**Selecting from crystals of space group Imm2 that contain oxygen by minimum direct gap**

The search covers 9 crystals of space group Imm2 that contain oxygen. Sought: a minimum direct gap of 6.8 eV within 0.1 eV, calculated with G0W0@PBE in VASP, one candidate per run. The crystal structures were relaxed beforehand with PBEsol.

Candidates with their known mean atomic mass:

| candidate | mean atomic mass (u) |
|---|---|
| KNO2 | 21.28 |
| NaNO2 | 17.25 |
| AgNO2 | 38.47 |
| LaScAl2O6 | 33.38 |
| SrTi2PbO6 | 48.65 |
| ScAl2InO6 | 30.97 |
| BaSrTi2O6 | 41.67 |
| BaTi2SnO6 | 44.78 |
| LiNO2 | 13.24 |

The choice of candidate relies on earlier results for crystals of space group Imm2 that contain oxygen, in which a higher mean atomic mass mostly came with a smaller minimum direct gap. Run 1: BaTi2SnO6. Result 3.5 eV. Since the value is below the target, NaNO2 follows, with its lower mean atomic mass of 17.25 u. It gives 6.8 eV. This crystal meets the target within tolerance, found after two runs. End of search.